### Finding the biaxial strain in the (001) plane that gives Al3GaAs2P2 (Pm) its target volume per atom

We want the biaxial strain in the (001) plane at which the volume per atom of Al3GaAs2P2 (Pm) comes to 22.40 Å³, give or take 0.04 Å³. Calculations with GFN1-xTB in tblite 0.8.0 should tell us. For this study, runs are limited to -1, 0, +1 and +2 %, with nothing in between.

We start at 0 % and get 21.78 Å³. So far the result is too low. We know that stretching a crystal usually gives it more volume, so that points to +2 % as the next setting. It gives 22.38 Å³. That is inside the tolerance, so the search stops here after two runs.